### Search for the strain along [1-100] under uniaxial stress that yields a specified uniaxial stress in GaIn3Se4 (P3m1)

The strain along [1-100] under uniaxial stress at which the uniaxial stress of GaIn3Se4 (P3m1) reaches 0.54 GPa, within 0.10 GPa, is determined from calculations with PBE+D3(BJ) in VASP. Runs can be carried out at -2, -1, +1 and +2 % and at no other settings.

The first calculation, at +2 %, gives 1.18 GPa. The last value was found to be too high. This points to the side of -1 %, because more stretching needs more tensile stress, and a value of -0.58 GPa was obtained with that setting. The straight line through the two latest values crosses the target at roughly +0.9 %. Accordingly, +1 % is chosen as the nearest available setting, and 0.61 GPa is obtained. This is within the tolerance of the target, 0.54 GPa, and the search was ended after three runs.